# Share of Ta replaced by V required for a target longitudinal speed of sound in TaN (WC type)

The question was at which share of Ta replaced by V the longitudinal speed of sound of TaN (WC type) reached 7.0 km/s, within 0.2 km/s. It was answered with PET-MAD-S 1.6 calculations in UPET. Runs were available for 0, 33.3, 66.7 and 100 %, and only for these.

A first run was made at 0 %. It gave 6.1 km/s. The value from the first run was too low. That run had used an extreme setting, so all remaining settings lay on one side of it, and 66.7 % came next, giving 8.1 km/s. From the last two runs, a linear estimate placed the target near 30 %. Since 33.3 % was the closest available setting, it was used, giving 7.1 km/s. This was within the tolerance, and the search ended after three runs.